Searching crystals of three elements for a target minimum direct gap

There are 10 crystals of three elements to choose from. We want one with a minimum direct gap of 0.600 eV, give or take 0.100 eV. Each candidate is calculated in turn with HSE06+D4 in the unnamed code. The structures themselves were not relaxed here. That was done before, with PBE.

The table below gives the mean atomic mass of each candidate, which is known in advance.

| candidate | structure | mean atomic mass (u) |
|---|---|---|
| MgZn7O8 | Pm | 38.1 |
| Cd2SiO4 | Pbam | 45.3 |
| Al3As2P | Imm2 | 43.6 |
| SrCaO2 | R-3m | 39.9 |
| ZnHg4S5 | R3m | 102.8 |
| MgZnO2 | P3m1 | 30.4 |
| Al2AsP | Cm | 40.0 |
| MgZnSe2 | P3m1 | 61.9 |
| Ga3As2P | Imm2 | 65.0 |
| ZnSiO3 | Ibam | 28.3 |

Earlier results give a useful hint, at least for crystals of three elements. The mean atomic masses and minimum direct gaps mostly move in opposite directions. So a candidate with a higher mean atomic mass likely has a smaller minimum direct gap.

For MgZn7O8, the first candidate, the minimum direct gap is 2.666 eV.

The result is above the target. We turn to a crystal with a higher mean atomic mass: Ga3As2P, at 65.0 u. Its result is 1.479 eV.

To bring the value down, we need a higher mean atomic mass. ZnHg4S5 has 102.8 u and gives 0.639 eV.

That matches the target of 0.600 eV. The search ends here, after three runs.